This section describes a search for the share of V replaced by W that brings the lattice parameter a of V (bcc) to 3.15 Å, within a tolerance of 0.01 Å. All runs used PBE in SIESTA. Runs could be performed only at 0, 25, 50, 75 and 100 %.

At 0 %, the first calculation yields 3.01 Å. Because the first run was made at an extreme setting and its value came out too low, the search can move in one direction only. With 50 %, the result is 3.09 Å.

This moved toward the target but fell short of it. Going further, to 75 %, gives 3.14 Å. The value at 75 %, 3.14 Å, is within the tolerance of the target, so the search stops here after three runs.